## Which of the crystals that contain scandium meets a set maximum zone-centre phonon frequency without LO shift

Which of 11 crystals that contain scandium has a maximum zone-centre phonon frequency without LO shift of 792.1 cm⁻¹, within 10.0 cm⁻¹? To answer this, MACE-MPA-0+D3(BJ) calculations in MACE were run for one candidate at a time.

For reference, the candidates' mean nearest-neighbour distances from earlier calculations were as follows.

| candidate | structure | mean nearest-neighbour distance (Å) |
|---|---|---|
| Sc2CdSnO6 | P-6m2 | 2.0617 |
| LaScAl2O6 | R3 | 1.9661 |
| ScAlO3 | R3m | 1.9609 |
| ScTaO4 | Cmc2_1 | 1.9609 |
| Y2ScInN4 | R3m | 2.3500 |
| PrSc3B4O12 | R32 | 1.5379 |
| ScGaO3 | Cm | 1.9486 |
| ScTa3O9 | Pnma | 1.9921 |
| Sc3Al4GaN8 | Cm | 1.9300 |
| LaScO3 | I4/mcm | 2.1469 |
| LaScO3 | P-3m1 | 2.2316 |

Among crystals that contain scandium, a larger mean nearest-neighbour distance had mostly gone with a lower maximum zone-centre phonon frequency without LO shift in earlier results. The search used this as a guide, within crystals that contain scandium only. Candidate 1, LaScAl2O6, gave a maximum zone-centre phonon frequency without LO shift of 739.1 cm⁻¹. Since the value fell short of the target, Sc3Al4GaN8 was chosen for its smaller mean nearest-neighbour distance of 1.9300 Å. Its result was 746.2 cm⁻¹. The result lay below the target. The next candidate, PrSc3B4O12, had a smaller mean nearest-neighbour distance (1.5379 Å) and gave 1231.7 cm⁻¹. The search ended without a match. Based on the results so far and the rule that guided the search, the wanted crystal was expected to have a mean nearest-neighbour distance between 1.5379 Å and 1.9300 Å, but no untried candidate fell in that range. The closest result was that of Sc3Al4GaN8, at 746.2 cm⁻¹.